Among 13 crystals of space group P4/nmm, we look for a mean nearest-neighbour distance of 2.96 Å within 0.04 Å. Candidates are run one after another, with LDA in CP2K.

The table lists the known mean atomic mass of every candidate.

| candidate | mean atomic mass (u) |
|---|---|
| ZrIn | 103.02 |
| ZrSiTe | 82.30 |
| FeS | 43.95 |
| MgSn2O3 | 51.62 |
| Bi2Te | 181.85 |
| InSb | 118.29 |
| ZrSiS | 50.46 |
| ZrCuSi2 | 52.73 |
| SnPbTe2 | 145.28 |
| ZrSiSe | 66.09 |
| ZrGeSb | 95.20 |
| NiSe | 68.83 |
| CaGaN | 41.27 |

Among crystals of space group P4/nmm, mean atomic mass and mean nearest-neighbour distance mostly rise together: a higher mean atomic mass tends to mean a larger mean nearest-neighbour distance. This guides our choice.

For ZrSiSe, the first candidate, the mean nearest-neighbour distance is 2.66 Å.

The value is below the target. We move to a higher mean atomic mass and try ZrIn (103.02 u), which gives 2.95 Å.

So ZrIn is the answer, with 2.95 Å. It took two runs.